Selecting from crystals of space group P-3m1 by c-axis Drude plasma energy

Which of 10 crystals of space group P-3m1 has a c-axis Drude plasma energy of 3.42 eV, within 0.20 eV? The c-axis Drude plasma energy is calculated with PBEsol in VASP 6.6.1, one candidate at a time. For each candidate, the Fermi velocity is known from earlier calculations:

```
candidate  mean Fermi velocity (×10⁵ m/s)
TiAg                                 2.44
KTiS2                                2.86
Ag2AuSn                             11.25
InAg                                10.21
CuAuGe2                             10.25
ZrTi                                 2.48
Ni2Pd                                2.57
Nb2C                                 2.90
Nb2Mo                                5.58
Sc2C                                 2.17
```

In earlier results for crystals of space group P-3m1, Fermi velocity and c-axis Drude plasma energy mostly rise together, a higher Fermi velocity coming with a higher c-axis Drude plasma energy. The next candidate is chosen accordingly. For TiAg, the first candidate, the c-axis Drude plasma energy is 3.02 eV. Too low. Moving to a higher Fermi velocity, the next candidate is Nb2C (2.90 ×10⁵ m/s), which yields 3.30 eV. The search therefore ends here with the crystal sought.